We search 11 crystals that contain yttrium for a crystal with a band gap of 0.6 eV, accepting deviations up to 0.1 eV. Each candidate is calculated separately with r2SCAN in the unnamed plane-wave code.

For each candidate, the volume per atom is already known from previous calculations, as the table shows.

| candidate | volume per atom (Å³) |
|---|---|
| Sr2Y (cubic Laves) | 46.5 |
| YN (rock salt) | 14.7 |
| YB (rock salt) | 19.3 |
| YAl3N4 (P3m1) | 12.1 |
| YSe2 (Immm) | 25.8 |
| Y2CF2 (P-3m1) | 14.7 |
| Y2AlN3 (I4/mmm) | 13.0 |
| YAl3N4 (Imm2) | 11.6 |
| Y3AlN4 (Pm) | 15.7 |
| YCuSe3 (cubic perovskite) | 21.9 |
| Sr3Y (Cu3Au type) | 49.3 |

Among crystals that contain yttrium, a larger volume per atom has in earlier results mostly gone together with a smaller band gap. The search uses this to decide which candidate to try. We begin with Y3AlN4, and the calculation gives 2.2 eV. This is too high, so the next candidate should have a larger volume per atom. We choose YSe2, whose volume per atom is 25.8 Å³, and obtain 0.5 eV. This crystal thus meets the target within the tolerance, which concludes the search after two runs.